At what biaxial strain in the (100) plane does the mean nearest-neighbour distance of GaFe2Co3 (P4/mmm) reach 2.433 Å, within 0.002 Å? We answer this with calculations using PBEsol in VASP. Only the following settings are available for runs: -3, -1.5, 0, +1.5 and +3 %.

The first run, at 0 %, gives 2.424 Å.

Here stretching a crystal usually moves its atoms apart. With the value so far too low, that places the next run at +3 %, and the result there is 2.443 Å.

Drawing a straight line through the last two results, we expect the target near +1.4 %. We run at +1.5 %, the closest setting available, and obtain 2.433 Å.

This result is close enough to the target of 2.433 Å, and we stop here after three runs.